Biaxial strain in the (0001) plane as a control on the volume per atom of Ti3Pd3Si2Ge (P-62m)

Using PBE in VASP, the biaxial strain in the (0001) plane is varied until the volume per atom of Ti3Pd3Si2Ge (P-62m) lies within 0.040 Å³ of 14.894 Å³. Runs are possible at -3.6, -2.4, -1.2 and 0 % only, so the answer has to be one of these settings.

A first run is made at 0 % and gives 15.346 Å³. With the value too high, the choice of the next setting follows from the fact that stretching a crystal usually gives it more volume. It is -2.4 %, with a result of 15.008 Å³. According to a straight line through the two latest runs, the target should be met near -3.2 %. The nearest setting, -3.6 %, gives 14.828 Å³. Between -3.6 % and -2.4 %, two neighbouring settings, the result passes through 14.894 Å³, but neither one lies within the tolerance. The nearest result is 14.828 Å³ for -3.6 %. A straight line between them would reach the target at roughly -3.2 %.